**Finding a target lattice parameter c for La2LuAl3O9 (Cmmm) by varying the pressure**

Here we search for the pressure that gives La2LuAl3O9 (Cmmm) a lattice parameter c of 3.729 Å, with a tolerance of 0.002 Å, by running PET-OMat-S+D3(BJ) calculations in UPET. Runs are available at 0, 1.5, 3 and 6 GPa and at no other settings.

We start at 3 GPa and get 3.720 Å. A value that is too low can be corrected with some basic physics: pressure usually shortens the lattice parameters. So we move to 0 GPa. This gives 3.738 Å. A straight line through the last two runs reaches the target at about 1.5 GPa. The nearest available setting is 1.5 GPa, which gives 3.729 Å. This is within the tolerance of the target, so the search ends here after three runs.